For GaInAs2 (P3m1), find the biaxial strain in the (11-20) plane that gives a minimum direct gap of 0.47 eV, to within 0.01 eV. You compute each setting with mBJ in VASP. The crystal structures were relaxed with r2SCAN before these calculations. For this task, you pick your runs from -0.75, 0, +0.75 and +1.5 % and from nothing else.

You start at 0 % and obtain 0.58 eV. This lies too high. To learn which way the value moves, a second run at +0.75 % follows, giving 0.47 eV. This lies within the tolerance, so the search stops.